For ZnPbO2 (P4mm) we search for the strain along [110] under uniaxial stress that gives a mean nearest-neighbour distance of 2.1138 Å within 0.0008 Å. Each run is a rev-vdW-DF2 calculation in VASP 6.6.1. The setup allows runs at -0.8, 0, +0.8 and +1.6 % and at nothing in between.

Starting point: 0 %, which gives 2.1184 Å. The value so far is too high. Since stretching a crystal usually moves its atoms apart, the next setting to try is -0.8 %, which gives 2.1134 Å. That meets the target of 2.1138 Å within the tolerance, so no further runs are needed.